For La2AlSi (Amm2), the volume per atom depends on the biaxial strain in the (010) plane. Using PET-OMat-S in UPET, we search for the biaxial strain in the (010) plane that gives 26.344 Å³, within 0.070 Å³. Consider only -4.5, -3, -1.5 and 0 %, since runs at any other setting are not possible here.

We begin at −4.5 % and obtain 25.908 Å³. The current result is too low. It is known that stretching a crystal usually gives it more volume. The search therefore moves to −1.5 %, which gives 26.849 Å³.

From the last two runs, a linear estimate gives −3.1 %. The run at the nearest setting, −3 %, yields 26.371 Å³. The result is within the tolerance of the target value, so no further run is needed. The search took three runs.